# Selection of crystals of four elements by effective electron mass

Among 14 crystals of four elements, one is sought whose effective electron mass equals 0.51 mₑ, to within 0.03 mₑ. Candidates are calculated one after another with RPBE, using GPAW. The calculations rest on crystal structures obtained beforehand by relaxation with r2SCAN. Previous calculations have established the band gap of each candidate, and these values are summarized in the table.

```json
[
  {"candidate": "Sr2CdSi2O7", "structure": "P-42_1m", "band gap (eV)": 3.71},
  {"candidate": "Hf2TiSiO8", "structure": "I-4m2", "band gap (eV)": 3.79},
  {"candidate": "MgGe2TeO6", "structure": "Fm-3m", "band gap (eV)": 2.14},
  {"candidate": "Sr2MgTeO6", "structure": "Fm-3m", "band gap (eV)": 2.78},
  {"candidate": "AlIn3As2P2", "structure": "P1", "band gap (eV)": 0.81},
  {"candidate": "NbCu3Se3S", "structure": "R3m", "band gap (eV)": 1.39},
  {"candidate": "Na6AsPO8", "structure": "P23", "band gap (eV)": 3.81},
  {"candidate": "Ba2MgTeO6", "structure": "Fm-3m", "band gap (eV)": 2.27},
  {"candidate": "Al3InAs2P2", "structure": "P1", "band gap (eV)": 1.58},
  {"candidate": "ZrHf2SiO8", "structure": "I-4m2", "band gap (eV)": 4.33},
  {"candidate": "Hf2SiGeO8", "structure": "I-4m2", "band gap (eV)": 5.12},
  {"candidate": "Al5In3As4P4", "structure": "P1", "band gap (eV)": 1.55},
  {"candidate": "SrCaTi2O6", "structure": "P4/mmm", "band gap (eV)": 1.96},
  {"candidate": "BaHf2SnO6", "structure": "Pmm2", "band gap (eV)": 3.28}
]
```

The choice of candidates rests on earlier findings for crystals of four elements, according to which their band gaps and effective electron masses mostly increase together.

The first candidate is MgGe2TeO6, and its effective electron mass comes out at 0.33 mₑ.

As the result is too low, Sr2MgTeO6 is chosen next, its band gap of 2.78 eV being larger. It produces 0.39 mₑ.

A linear estimate based on the last two calculations gives a band gap of approximately 4.06 eV. The search continues with Na6AsPO8, whose band gap of 3.81 eV is the nearest available, and obtains 0.49 mₑ.

Accordingly, this is the crystal sought, and no further candidates need to be examined.